At which pressure does the minimum direct gap of Al2CdS4 (I-4) reach 2.99 eV? We allow a tolerance of 0.01 eV and find the answer with PBEsol calculations in Quantum ESPRESSO. We cannot choose any setting we like here. The only ones we can run are 0, 2, 4 and 6 GPa.

As a starting point we choose 0 GPa, and the calculation gives 2.85 eV. With 4 GPa, the next run gives 3.02 eV. We chose this setting because the first run, made at one end of the range, gave a value that was too low, which leaves only the settings on one side. Since the target is between what we found at 0 GPa and at 4 GPa, we next run at 2 GPa, which sits between these settings. The result is 2.95 eV. Between 2 GPa and 4 GPa there is no further setting to try, and the target of 2.99 eV falls between their results. Since neither lies within the tolerance, no setting matches. Of the two, 4 GPa comes closest, giving 3.02 eV. Joining the two results by a straight line, we would reach the target at about 3.1 GPa.

To keep track of the steps, all runs are collected here in the order they were carried out.

| pressure (GPa) | minimum direct gap (eV) |
|---|---|
| 0 | 2.85 |
| 4 | 3.02 |
| 2 | 2.95 |